The goal is a density of states near the Fermi level of 0.9 states/eV per atom, within 0.1 states/eV per atom, found among 10 crystals of space group I4/mmm. The density of states near the Fermi level of each candidate is calculated in turn with r2SCAN+rVV10 in the unnamed plane-wave code. Before the calculations, each structure was relaxed with r2SCAN. The mean atomic mass of each candidate is known in advance and listed here.

```
candidate  mean atomic mass (u)
In4Cu                     104.6
Sr2VO4                     41.5
Co2NiSi6                   38.3
In4Au                     131.2
In4Ag                     113.4
FeCo4Ni4                   58.5
Ta8Co                     167.4
NbAl5Ni2                   43.2
LaNi2P2                    63.6
In2FeF4                    51.6
```

The choice is guided by earlier results for crystals of space group I4/mmm. There, crystals with a higher mean atomic mass mostly had a higher density of states near the Fermi level. We start with LaNi2P2 and get 0.4 states/eV per atom. Since the result is too low, we turn to In4Au, which has a higher mean atomic mass (131.2 u). It gives 0.4 states/eV per atom. The value falls short, so we pick Ta8Co, with a higher mean atomic mass of 167.4 u. Its result is 0.9 states/eV per atom. This is the crystal we were looking for, so the search stops here.